Aim: to find the pressure at which the longitudinal speed of sound of BeO (wurtzite) reaches 11.69 km/s, within 0.03 km/s. Method: PET-OMAD-S calculations in UPET 0.3.1. Only the settings 0, 3, 6 and 12 GPa are available for the calculations.

First setting: 12 GPa. Result: 12.12 km/s. The first run used an end setting of the range and its result was too high, so only settings on one side remain. The next is 6 GPa, which gives 11.86 km/s. Estimate (straight line through the last two runs): about 2.1 GPa. Next run at 3 GPa, nearest available. Result: 11.69 km/s. This meets the target of 11.69 km/s within the tolerance, and the search stops here.

The table below records every run in the sequence in which it was made.

```
pressure (GPa)  longitudinal speed of sound (km/s)
12                                           12.12
6                                            11.86
3                                            11.69
```